# Finding the biaxial strain in the (001) plane that gives SiGeN2O (Cm) a chosen density

The task: find the biaxial strain in the (001) plane at which SiGeN2O (Cm) has a density of 3.651 g/cm³, within 0.005 g/cm³. We calculate with PBE in the unnamed plane-wave code. We restrict the search to -1.5, -1, -0.5 and 0 %, since these are the only settings at which a run is possible.

At 0 %, our first run yields 3.637 g/cm³. So far the result is too low. We know that stretching a crystal usually lowers its density. This points us to -0.5 %, and the run there gives 3.663 g/cm³. The target, 3.651 g/cm³, lies between the results for -0.5 % and 0 %, but neither is within the tolerance. The closest is -0.5 %, with 3.663 g/cm³. A straight line between the two results reaches the target at about -0.27 %.